# Finding a crystal with a target maximum zone-centre phonon frequency without LO shift among crystals that contain indium

Which of 10 crystals that contain indium has a maximum zone-centre phonon frequency without LO shift of 173 cm⁻¹, within 20 cm⁻¹? The maximum zone-centre phonon frequency without LO shift is computed one candidate at a time with SevenNet-0 in SevenNet 0.13.0.

The volume per atom of every candidate is already known from previous calculations:

```json
[
  {"candidate": "BaLaInO4", "structure": "I4mm", "volume per atom (Å³)": 16.4},
  {"candidate": "InNiAu2", "structure": "I-4m2", "volume per atom (Å³)": 17.1},
  {"candidate": "Y3Sc2InN6", "structure": "Cm", "volume per atom (Å³)": 13.4},
  {"candidate": "InFeO3", "structure": "R-3", "volume per atom (Å³)": 11.9},
  {"candidate": "ScAlGaInS6", "structure": "R3", "volume per atom (Å³)": 20.0},
  {"candidate": "In2NiCu2Ag", "structure": "P-6m2", "volume per atom (Å³)": 16.2},
  {"candidate": "InFe2Co4Ge", "structure": "R-3m", "volume per atom (Å³)": 12.5},
  {"candidate": "Al4InN5", "structure": "R3m", "volume per atom (Å³)": 11.7},
  {"candidate": "LuScAlInO6", "structure": "R3", "volume per atom (Å³)": 12.8},
  {"candidate": "GaIn2BiSe6", "structure": "R3", "volume per atom (Å³)": 26.9}
]
```

Going by past results for crystals that contain indium, those with a larger volume per atom mostly show a lower maximum zone-centre phonon frequency without LO shift, and the candidate is chosen accordingly.

Al4InN5 goes first and gives a maximum zone-centre phonon frequency without LO shift of 783 cm⁻¹.

Above the target. A larger volume per atom is tried with GaIn2BiSe6 (26.9 Å³), which gives 177 cm⁻¹.

So this one matches 173 cm⁻¹, and the search ends here.